Screening of point defects in crystals that contain thallium for a target defect formation energy

Among 14 point defects in crystals that contain thallium, a crystal with a defect formation energy of 1.27 eV within 0.10 eV is sought. The defect formation energy is calculated for one candidate at a time, with r2SCAN in the unnamed plane-wave code. For each candidate, the outward shift of the neighbours has been obtained in earlier calculations. The values are as follows.

```
candidate	crystal structure	defect	mean outward shift of neighbours (Å)
Tl2HgSiTe4	I-42m	Hg vacancy, cell of 31 atoms	0.00
LuTlSe2	R-3m	Se vacancy, cell of 27 atoms	0.16
Tl3AsSe3	R3m	Se-on-As antisite, cell of 28 atoms	0.14
TlPd3	I4/mmm	Tl-on-Pd antisite (site 3 of 3), cell of 32 atoms	0.04
Cr2Tl	I4/mmm	Tl-on-Cr antisite, cell of 27 atoms	0.23
RbTlTe	Pnma	Tl-on-Rb antisite, cell of 24 atoms	-0.05
Y2InTl5	I4/mmm	In vacancy, cell of 31 atoms	-0.05
Tl2O	–	Tl vacancy, sheet, cell of 35 atoms	0.22
TlCu2Te2	I4/mmm	Cu vacancy, cell of 24 atoms	-0.03
Tl3SbS3	R3m	Tl vacancy, cell of 27 atoms	0.13
CsKTl2O2	P-1	K vacancy, cell of 35 atoms	0.25
TlCl	rock salt	Cl vacancy, cell of 31 atoms	-0.12
Tl2Pt	I4/mcm	Tl-on-Pt antisite, cell of 24 atoms	0.11
Tl2Au	I4/mcm	Au vacancy, cell of 23 atoms	-0.09
```

Earlier results for point defects in crystals that contain thallium show that those with a larger outward shift of the neighbours mostly have a higher defect formation energy. For point defects in crystals that contain thallium, this is used to guide the choice. Calculation of the first candidate, the Se vacancy in LuTlSe2, yields 4.11 eV. As the last value lies above the target, the Cl vacancy in TlCl, with a smaller outward shift of the neighbours of −0.12 Å, follows. It yields 1.18 eV. The target of 1.27 eV is met, so this is the crystal that was looked for.